**Searching point defects in crystals that contain nitrogen for a target defect formation energy**

This record follows a search through 11 point defects in crystals that contain nitrogen for a defect formation energy of 11.3 eV, within 0.3 eV. Each candidate is calculated in turn with r2SCAN, using VASP 6.6.1. For each candidate, the outward shift of the neighbours from earlier calculations is as follows.

```
candidate	crystal structure	defect	mean outward shift of neighbours (Å)
B2PN	P3m1	P vacancy, cell of 35 atoms	-0.166
Si3Ge2SnN8	Pm	N vacancy (site 6 of 8), cell of 27 atoms	0.075
HfMoN2	P-6m2	N vacancy (next to 3 Hf and 3 Mo), cell of 31 atoms	-0.118
ZrHf3N4	Pm-3m	N vacancy (next to 4 Hf and 2 Zr), cell of 31 atoms	-0.022
Ga5As3N2	Imm2	As vacancy (site 1 of 2), cell of 29 atoms	-0.326
HfTiCN	R3m	Hf-on-Ti antisite, cell of 28 atoms	0.033
Ti5SiN8	I-4	Ti vacancy (site 1 of 2), cell of 27 atoms	0.100
Ca2BrN	R-3m	Ca vacancy, cell of 27 atoms	0.223
Zr2HfTiN4	R3m	Ti vacancy, cell of 31 atoms	0.107
Al3Ga2InN6	Cm	Al vacancy (site 1 of 3), cell of 35 atoms	0.222
HfTi2N3	P-3m1	Hf vacancy, cell of 23 atoms	0.081
```

Earlier results for point defects in crystals that contain nitrogen show that those with a larger outward shift of the neighbours mostly have a higher defect formation energy. This guides the choice of the next candidate.

For the first candidate, the As vacancy in Ga5As3N2, the defect formation energy comes out as 2.2 eV. The value lies below the target. The next candidate, the Ti vacancy in Ti5SiN8, has a larger outward shift of the neighbours of 0.100 Å and yields 11.3 eV. That is within tolerance: the Ti vacancy in Ti5SiN8 gives 11.3 eV. The search is finished after two runs.